At which biaxial strain in the (111) plane does the mean nearest-neighbour distance of Cr4AlCuS8 (F-43m) come to 2.279 Å, within 0.002 Å? This is determined below with PBEsol in VASP. The settings considered here are restricted to -2, -1, 0, +1 and +2 %.

At 0 %, a value of 2.290 Å is obtained.

It is known that stretching a crystal usually moves its atoms apart. With the current value too high, the calculation was therefore repeated at -1 %, which yielded 2.280 Å. This lies within the tolerance, and the search was concluded after two runs.